## Finding the pressure that gives InP (zinc blende) a set volume per atom

The volume per atom of InP (zinc blende) depends on the pressure. We look for the setting that gives 23.44 Å³, within 0.09 Å³. Each run uses PBEsol+D3(BJ) in SIESTA 5.4.2. Our data set gives results at 0, 2, 4 and 6 GPa only.

Run one uses 0 GPa and yields 25.17 Å³. Physics points the way here: pressure lowers the volume per atom. With the value too high, we pick 2 GPa. The result is 24.50 Å³. A straight line through the last two runs reaches the target at about 5.2 GPa. The nearest available setting is 6 GPa. It gives 23.40 Å³. The result is within the tolerance, so no further run is needed.